Tuning the change in volume per atom of TiCu (P4/nmm) through the pressure

This study searches for the pressure that brings the change in volume per atom of TiCu (P4/nmm) to -5.679 %, to within 0.400 %, using PBEsol calculations in VASP. Only the settings 5, 10, 15 and 20 GPa were available for the runs.

The search begins at 15 GPa, with a result of -8.236 %.
The result falls short of the target, and one run is not enough to tell which way to go. At 5 GPa, the second run yields -3.155 %.
A linear estimate from the last two results places the target near 10.0 GPa, so the next run is at 10 GPa, the closest available setting. It yields -5.862 %.
The value is close enough to the target, and the search ends after three runs.